The question is which of 12 crystals that contain bismuth has a band gap of 2.622 eV, within 0.100 eV. The band gap is calculated with mBJ in VASP, one candidate at a time. Before these calculations, the geometries were relaxed with r2SCAN.

For all candidates, the mean atomic mass is available beforehand:

| candidate | structure | mean atomic mass (u) |
|---|---|---|
| Na2BiSbO6 | R3 | 47 |
| BiOF | R-3m | 81 |
| Ba2Bi2O5 | P2_1/c | 86 |
| Bi3AsTe5Se | Cm | 142 |
| TlBiS2 | R-3m | 119 |
| ScAl2BiO6 | P-3m1 | 40 |
| LaAl2BiO6 | P-3m1 | 50 |
| YAl2BiO6 | P-3m1 | 45 |
| BaNaHfBiO6 | P4/nmm | 64 |
| CaCdBi4O12 | Pm | 66 |
| NaBiO3 | R-3 | 56 |
| GaBiTeS2 | Imm2 | 94 |

The choice is guided by earlier results for crystals that contain bismuth: in these, a higher mean atomic mass mostly comes with a smaller band gap. First, Na2BiSbO6 is calculated, giving a band gap of 3.053 eV. With the result above the target, the search moves to a higher mean atomic mass and takes NaBiO3 (56 u), which gives 2.580 eV. This crystal is the one sought, which ends the search after two runs.